At which share of V replaced by Mo does the volume per atom of V2C (CdI2 type) come to 11.416 Å³, within 0.080 Å³? PBEsol calculations in the unnamed code were used to find out. The available runs covered 0, 25, 50, 87.5 and 100 %, and nothing in between or beyond.

The search started at 0 %, which gave 10.569 Å³. The initial setting was at one end of the range, and the result was too low. All remaining candidates lay on one side of it. The next run used 50 % and gave 11.449 Å³. The result met the target of 11.416 Å³ within the tolerance, so no further runs were made. By interpolating between the runs, 11.416 Å³ itself corresponded to roughly 48.1 %.